### Tuning the gap between filled and empty levels of InS (sheet) by share of S replaced by P

We look for the share of S replaced by P at which the gap between filled and empty levels of InS (sheet) reaches 0.265 eV, within 0.080 eV, using PBEsol in GPAW 26.7.0 with local orbitals. Prior to these calculations, each structure was relaxed using r2SCAN. Runs can only be done at 0, 5.56, 12.5 and 25 %.

A first run at 12.5 % returns 0.052 eV. This lies below the target. A second run at 5.56 % sets the direction and gives 0.263 eV. This lies within the tolerance of the target, so the search ends after two runs.